Biaxial strain in the (0001) plane required for a target mean nearest-neighbour distance in NaMgP (P6_3mc)

At which biaxial strain in the (0001) plane does the mean nearest-neighbour distance of NaMgP (P6_3mc) come to 2.6622 Å, to within 0.0010 Å? Calculations with PBEsol in SIESTA 5.4.2 are used to find out. Settings other than 0, +0.75, +1.5 and +2.25 % cannot be run.

A first calculation at +1.5 % yields 2.6715 Å. The current result is too high. Since stretching a crystal usually moves its atoms apart, the next run uses +0.75 %, on the side this indicates. It gives 2.6626 Å. The result is within the tolerance, so no further runs are needed. Total: two runs.